## Search for a specified density of states near the Fermi level among crystals of space group P3m1 that contain carbon

Among 12 crystals of space group P3m1 that contain carbon, a crystal with a density of states near the Fermi level of 0.52 states/eV per atom within 0.02 states/eV per atom is sought. The density of states near the Fermi level is obtained for one candidate after another from PBEsol calculations in GPAW. Prior to these calculations, all structures were relaxed with r2SCAN.

For all candidates, the mean atomic mass is available in advance, as given in the following table.

```
candidate,mean atomic mass (u)
Ru2Mo2CN3,56.0
MoSiC2,37.0
Si7C,26.1
HfTa3Al2C2,99.9
PbC5,44.5
Si3Ge2SnC2,46.5
HfNb3Al2C2,66.9
Ge3C,57.5
Zr5TaC4,68.5
SnC5,29.8
NbWSi2C4,47.6
TaSiC2,58.3
```

Among crystals of space group P3m1 that contain carbon, a higher mean atomic mass has in earlier results mostly gone with a higher density of states near the Fermi level. The choice of candidates is guided accordingly.

The first candidate is TaSiC2, whose density of states near the Fermi level comes out as 0.48 states/eV per atom. With the result too low, a candidate with a higher mean atomic mass is selected, namely HfNb3Al2C2 at 66.9 u. It yields 0.37 states/eV per atom. The result for HfNb3Al2C2 moved away from the target, contrary to the rule of thumb. This indicates that the mean atomic mass is not the sole factor. The search continues. To raise the result, the next crystal has a higher mean atomic mass: Zr5TaC4, at 68.5 u. Its calculation gives 0.53 states/eV per atom. The crystal sought has thus been found after three runs.